A search for a given maximum zone-centre phonon frequency without LO shift among crystals of three elements

In this exercise, the maximum zone-centre phonon frequency without LO shift of 10 crystals of three elements is calculated one at a time with PBE in GPAW until one comes within 20 cm⁻¹ of 149 cm⁻¹.

Earlier calculations give the volume per atom of each candidate, listed in the table below.

| candidate | structure | volume per atom (Å³) |
|---|---|---|
| Cs2BrF | R-3m | 38.13 |
| Zn2NiHg | P4/mmm | 15.79 |
| MgCd2O3 | P-3m1 | 12.21 |
| MgZnO2 | P4/mmm | 9.89 |
| Mg2AsBr | R3m | 29.86 |
| Rb2WCl6 | Fm-3m | 29.20 |
| MgHfO3 | P4mm | 14.08 |
| In4As3P | Pmm2 | 28.61 |
| Y2Se2S | P-6m2 | 29.95 |
| HfGeO4 | I-4m2 | 12.74 |

Earlier results for crystals of three elements show that those with a larger volume per atom mostly have a lower maximum zone-centre phonon frequency without LO shift, and this guides the choice.

Starting with Rb2WCl6, the result is 336 cm⁻¹. Since the result is too high, we pick a crystal with a larger volume per atom, namely Cs2BrF (38.13 Å³), and get 141 cm⁻¹. This crystal matches the target of 149 cm⁻¹ within the tolerance, so it is the one we were looking for.